# Screening crystals that contain zirconium for a target maximum zone-centre phonon frequency without LO shift

This search covers 13 crystals that contain zirconium. The target maximum zone-centre phonon frequency without LO shift is 251.8 cm⁻¹, within 30.0 cm⁻¹. Candidates are calculated one after the other with LDA in VASP 6.6.1. Earlier calculations give the volume per atom of each candidate. The table lists them.

| candidate | volume per atom (Å³) |
|---|---|
| ZrSe (NiAs type) | 18.981 |
| ZrPtGe (half-Heusler) | 18.930 |
| Zr2GeO6 (Immm) | 10.097 |
| Sr2ZrTiO6 (Fm-3m) | 12.617 |
| ZrO2 (Pca2_1) | 11.007 |
| BaZr2PbO6 (Pm) | 14.309 |
| ZrHfO4 (P-4m2) | 10.671 |
| ZrMoCN (P3m1) | 10.733 |
| Zr3Ti3Hg2 (R32) | 18.471 |
| ZrB (rock salt) | 14.143 |
| MgZrInIr (F-43m) | 17.250 |
| ZrHfSi2O8 (I-4m2) | 10.595 |
| Ca2ZrPbO6 (P4/mmm) | 13.881 |

The choice uses a trend seen before in crystals that contain zirconium. Crystals of this kind with a larger volume per atom mostly have a lower maximum zone-centre phonon frequency without LO shift.

Start with ZrO2. The run gives 725.2 cm⁻¹.

Above the target. Next candidate: MgZrInIr, with a larger volume per atom of 17.250 Å³. Result: 297.0 cm⁻¹.

A straight line through the last two results puts the target at a volume per atom of about 17.909 Å³. Closest among those left is Zr3Ti3Hg2 (18.471 Å³), which gives 292.6 cm⁻¹.

This is too high. The next choice is ZrSe, whose volume per atom is larger, at 18.981 Å³. It gives 235.8 cm⁻¹.

It meets the target of 251.8 cm⁻¹ within the tolerance. The search stops after four runs.